## What biaxial strain in the (001) plane gives VCoSi (half-Heusler) the density we want?

The aim is to find the biaxial strain in the (001) plane that gives VCoSi (half-Heusler) a density of 5.877 g/cm³, within 0.010 g/cm³. This is worked out with a series of calculations using PBEsol in the unnamed code. Runs are possible at 0, +1, +2 and +3 %, and at no other settings.

The first run, at 0 %, gives 5.942 g/cm³.
The value so far is too high. Since stretching a crystal usually lowers its density, the next setting to try is +2 %, which gives 5.799 g/cm³.
A straight line through the last two runs reaches the target at about +0.9 %. The nearest available setting is +1 %, which gives 5.871 g/cm³.
With this result inside the tolerance, the search is complete after three runs.